For 9 crystals that contain boron, the task is to find one whose linear thermal expansion coefficient at 300 K equals 1.7 ×10⁻⁶/K within 0.1 ×10⁻⁶/K, by calculating the linear thermal expansion coefficient at 300 K of single candidates in VASP with r2SCAN.

Values of Debye temperature from earlier calculations are given for all candidates in the following table.

| candidate | structure | elastic Debye temperature (K) |
|---|---|---|
| GaB3N4 | P-43m | 1249 |
| Zr2AlB6 | R-3m | 935 |
| ZrAl2B6 | R-3m | 867 |
| ZrB2 | P6/mmm | 941 |
| Ga3BN4 | P-43m | 773 |
| B3SbAsP | Cm | 676 |
| BN | zinc blende | 1939 |
| GaBN2 | P-4m2 | 946 |
| B2SbAs | R3m | 562 |

For crystals that contain boron, earlier results indicate that the linear thermal expansion coefficient at 300 K is mostly smaller where the Debye temperature is higher. The candidates are chosen on this basis.

The search begins with ZrAl2B6, giving 9.9 ×10⁻⁶/K.

As the last result is too high, BN, with a higher Debye temperature (1939 K), was calculated next and gave 1.7 ×10⁻⁶/K.

The target of 1.7 ×10⁻⁶/K is thereby met within the tolerance, and this crystal is identified as the one sought.